The task: find, among 8 crystals of space group Pmmm, a crystal whose mean nearest-neighbour distance equals 1.93 Å to within 0.03 Å. PBEsol calculations in the unnamed code handle one candidate at a time.

Each candidate comes with a known mean atomic mass, listed below.

| candidate | mean atomic mass (u) |
|---|---|
| Ti6NbCu4Mo | 60.9 |
| ScCrH2 | 24.7 |
| TiTaCu2 | 89.0 |
| MnFeCo2 | 57.2 |
| BaSrZrNbO6 | 50.5 |
| InFe3Rh4 | 86.7 |
| Fe3CoNi8 | 58.0 |
| HfTa3Se8 | 112.8 |

Among crystals of space group Pmmm, a higher mean atomic mass mostly goes with a larger mean nearest-neighbour distance, according to earlier results. This guides our choice of candidates. First we compute Ti6NbCu4Mo and find a mean nearest-neighbour distance of 2.65 Å. Since the value is too high, we choose ScCrH2, with a lower mean atomic mass of 24.7 u, and obtain 1.81 Å. We need a higher mean atomic mass and take BaSrZrNbO6, with 50.5 u. It returns 2.20 Å. The results so far and the search rule put the mean atomic mass of the wanted crystal between 24.7 u and 50.5 u. No untried candidate falls in that range, so the search ends without a match. The closest result belongs to ScCrH2, with 1.81 Å.